To identify which of 9 crystals of space group Imm2 reaches a band gap of 1.17 eV within 0.05 eV, the band gap is calculated candidate by candidate with LDA as implemented in Elk. The geometries used here had been obtained beforehand by relaxation with PBEsol.

For all candidates the mean atomic mass is available beforehand, as given below.

| candidate | mean atomic mass (u) |
|---|---|
| TaNbP2 | 84 |
| In2BAsP2 | 63 |
| YScInN3 | 48 |
| TaNbBi2 | 173 |
| YTaW2Mo2 | 138 |
| GaIn2AsP2 | 73 |
| AlGa2As2P | 58 |
| TaNbSb2 | 129 |
| Al3As2P | 44 |

Earlier results for crystals of space group Imm2 show that those with a higher mean atomic mass mostly have a smaller band gap. This trend was used to guide the choice of candidates.

The first candidate is Al3As2P, for which a band gap of 1.33 eV is obtained.

The result lies above the target. Accordingly, AlGa2As2P, whose mean atomic mass of 58 u is higher, is calculated next and gives 0.99 eV.

A linear estimate from the two most recent results suggests a mean atomic mass of roughly 51 u. The closest candidate left is YScInN3, at 48 u, which yields 1.09 eV.

No further crystal was identified. From the results obtained so far and the rule used to guide the search, the desired crystal is expected to have a mean atomic mass between 44 u and 48 u, yet none of the remaining candidates falls in this interval. The closest value was found for YScInN3, at 1.09 eV.